Among 12 elemental crystals, we want one whose Fermi velocity is 4.0 ×10⁵ m/s, within 0.5 ×10⁵ m/s. The Fermi velocity is calculated for each candidate in turn, with LDA in GPAW.

The volume per atom for each candidate is already known from earlier calculations:

```
candidate,structure,volume per atom (Å³)
Ir,bcc,14.253
Ag,fcc,16.016
Ti,bcc,15.831
In,hcp,24.542
Ni,hcp,10.072
V,bcc,12.601
Al,I4_1/amd,18.415
Ga,I4/mmm,17.174
Rh,fcc,13.286
Ti,fcc,15.963
Li,bcc,19.162
Ta,bcc,17.196
```

Among elemental crystals, those with a larger volume per atom mostly have a higher Fermi velocity as well, judging by earlier results. That shapes which candidate we try. The first candidate is Ti (bcc), and its Fermi velocity comes out at 3.3 ×10⁵ m/s. Since the value is too low, we try Ag, which has a larger volume per atom of 16.016 Å³. Result: 14.4 ×10⁵ m/s. Too high. Next is Ti (fcc), whose volume per atom is smaller at 15.963 Å³, and it gives 3.8 ×10⁵ m/s. This crystal fits the requirement, which wraps up the search after three runs.